The task is to identify, among 15 crystals of space group R3, a crystal whose minimum direct gap equals 2.43 eV within 0.10 eV. Calculations are performed with LDA in FLEUR for one candidate at a time. The crystal structures were taken from an earlier relaxation with PBE.

For every candidate the mean atomic mass is known in advance, and it is given in the table below.

```
candidate  mean atomic mass (u)
ScIn3O6                    48.5
LuAl2GaO6                  39.5
ScAl2BiO6                  40.4
Li2TaNbO6                  38.4
ScAlGa2O6                  30.7
AlBi3O6                    75.0
ScAl2GaO6                  26.5
TaNbCu2O6                  49.7
Sc2AlBiO6                  42.2
MgGeSn2O6                  43.0
AlGa2InO6                  37.7
Al2GaInO6                  33.5
Li2TaSbO6                  41.3
MgSn2PbO6                  56.5
GaIn3O6                    51.0
```

Earlier results for crystals of space group R3 show that those with a higher mean atomic mass mostly have a smaller minimum direct gap, and this guides the choice of the next candidate. For ScAl2GaO6, with which the search opens, the result is 4.10 eV. This is too high, so the next candidate should have a higher mean atomic mass. We choose TaNbCu2O6, whose mean atomic mass is 49.7 u, and obtain 0.56 eV. The straight line through the last two results hits the target near 37.4 u in mean atomic mass. Of the crystals left, AlGa2InO6 is nearest, with 37.7 u. It comes out at 2.40 eV. Since the value falls inside the tolerance, the search ends here with this crystal as the one sought.